Calculations with TASK in GPAW 26.7.0, done one candidate at a time, were used to find which of 12 crystals of four elements has a minimum direct gap of 1.289 eV, within 0.200 eV. The input structures are LDA-relaxed.

Mean atomic mass is available for all candidates beforehand:

```json
[
  {"candidate": "Sr2HfSnO6 (P4/mmm)", "mean atomic mass (u)": 56.8},
  {"candidate": "ZrHf2TiO8 (P-42m)", "mean atomic mass (u)": 52.0},
  {"candidate": "Ba2TiSnO6 (P4mm)", "mean atomic mass (u)": 53.7},
  {"candidate": "Sr2HfTiO6 (I4/m)", "mean atomic mass (u)": 49.8},
  {"candidate": "ZrHf2TiSe8 (P-42m)", "mean atomic mass (u)": 94.0},
  {"candidate": "Sr2HfSnO6 (I4/m)", "mean atomic mass (u)": 56.8},
  {"candidate": "Sr3ZrHf2O9 (P4/mmm)", "mean atomic mass (u)": 57.0},
  {"candidate": "ZrHf2TiS8 (P-42m)", "mean atomic mass (u)": 62.7},
  {"candidate": "ZrHf2Ge3O9 (P4/mmm)", "mean atomic mass (u)": 54.0},
  {"candidate": "Sc2GeTe3Se (Imm2)", "mean atomic mass (u)": 89.2},
  {"candidate": "Pb3TeSeS (P3m1)", "mean atomic mass (u)": 143.4},
  {"candidate": "Cd6Te3SeS2 (Cm)", "mean atomic mass (u)": 100.0}
]
```

Earlier results for crystals of four elements show that those with a higher mean atomic mass mostly have a smaller minimum direct gap. That guides the choice here.

Starting with Sr3ZrHf2O9, the minimum direct gap comes out as 5.069 eV.

Above target, so the next candidate has a higher mean atomic mass: Cd6Te3SeS2 at 100.0 u. It gives 1.934 eV.

The result is too high. Pb3TeSeS, whose mean atomic mass is 143.4 u and so higher, gives 1.267 eV.

That is close enough to 1.289 eV to be within the tolerance, so this crystal is the one sought.